I want to find which of 10 films with (100) faces has an ionisation energy of 4.397 eV, within 0.050 eV. I calculate the ionisation energy for one candidate at a time with PBEsol in VASP. All geometries come from an earlier relaxation with PBE. Here is the band gap of each candidate, as known from earlier work:

```
candidate        crystal structure    film  band gap (eV)
GaIn2SbAs2(100)               Imm2   8.8 Å            0.8
In2SeS(100)                 Pmn2_1   8.2 Å            1.3
Mg2SiSnN4(100)                 I-4   4.7 Å            0.7
Lu2Si3N4O3(100)            P-42_1m  11.4 Å            1.4
TiBrCl(100)                 P4/nmm  11.5 Å            0.4
Zn4CdTe5(100)                I-4m2   8.9 Å            1.5
Sn2SeS(100)                 Pmn2_1   4.1 Å            0.8
Al3AsP2(100)                 I-4m2   9.9 Å            0.8
Pb3TeSe2(100)                 Immm  12.8 Å            1.0
LaAl2BiO6(100)               I-42m  10.7 Å            2.5
```

Earlier results for films with (100) faces show that those with a larger band gap mostly have a higher ionisation energy. I use this to choose the next candidate. I started with GaIn2SbAs2(100) and got 4.873 eV. To bring the value down I chose TiBrCl(100), whose band gap of 0.4 eV is smaller. Its result is 4.371 eV. This is within tolerance, so the search ends here after two runs.